Finding the biaxial strain in the (0001) plane at which BaHfN2 (R3m) reaches a target mean nearest-neighbour distance

The question here is at which biaxial strain in the (0001) plane the mean nearest-neighbour distance of BaHfN2 (R3m) reaches 2.131 Å, within 0.001 Å, and we answer it with PET-MAD-S 1.6+D3(BJ) calculations in UPET 0.3.1. We're limited here, because the only settings available for a run are -2.4, -1.2, 0, +1.2 and +2.4 %.

Our opening run at 0 % yields 2.126 Å.

What we have so far is too low. Physics helps here: stretching a crystal usually moves its atoms apart. Following that, the next setting is +2.4 %, and it gives 2.138 Å.

A straight line through the last two runs reaches the target at about +1.0 %. The nearest setting we can use is +1.2 %, and it gives 2.132 Å.

So we have hit the target of 2.131 Å within the tolerance, and it took three runs in total.

Here are all of those runs again, listed in the order we did them.

| strain (%) | mean nearest-neighbour distance (Å) |
|---|---|
| 0 | 2.126 |
| 2.4 | 2.138 |
| 1.2 | 2.132 |